**Finding the biaxial strain in the (001) plane that gives Ir (fcc) the wanted mean nearest-neighbour distance**

The question is at which biaxial strain in the (001) plane the mean nearest-neighbour distance of Ir (fcc) reaches 2.6641 Å, within 0.0020 Å. We answer it with LDA calculations in VASP. We can only run the calculation at a fixed set of settings, namely -1.5, 0, +1.5 and +3 %.

We start at 0 % and get 2.7037 Å. The value so far is too high. We know that stretching a crystal usually moves its atoms apart, so the next setting should lie on the side that corrects this. That points to -1.5 %, which gives 2.6631 Å. This is close enough to the target of 2.6641 Å, and we can stop. If we interpolate between the runs, exactly 2.6641 Å would come at about -1.46 %.